This memo tracks a search: for FePd (CsCl type), what pressure brings the lattice parameter a to 3.036 Å within 0.004 Å? Each run uses PET-OMat-S in UPET. For this study, runs are limited to 0, 1.5, 3 and 4.5 GPa, with nothing in between.

The first run, at 0 GPa, gives 3.046 Å.

So far the result is too high. We know that pressure usually shortens the lattice parameters, so that points to 1.5 GPa as the next setting. It gives 3.037 Å. The search ends here, since this is within the tolerance. Total: two runs.